We calculate the ionisation energy of 10 single layers one by one with PBE in GPAW until one lands within 0.090 eV of 5.837 eV. The following table gives the band gap of the candidates, taken from earlier calculations.

| candidate | band gap (eV) |
|---|---|
| ScFeCl6 | 0.85 |
| CrSiS3 | 0.99 |
| ZnS | 2.54 |
| Bi5SbSe9 | 0.75 |
| PbF4 | 2.69 |
| ZnGeBr6 | 1.45 |
| SiGeSn2Se4S4 | 0.47 |
| BSb | 0.33 |
| Sc2Te3 | 0.59 |
| SnPbI4 | 2.11 |

Among single layers, those with a larger band gap mostly have a higher ionisation energy, according to earlier results. We use this to choose the next candidate. The search begins with BSb. Its ionisation energy comes out at 4.509 eV. Below target. Next comes CrSiS3, with a larger band gap (0.99 eV), and the result is 5.885 eV. This crystal meets the target of 5.837 eV, so the search ends after two runs.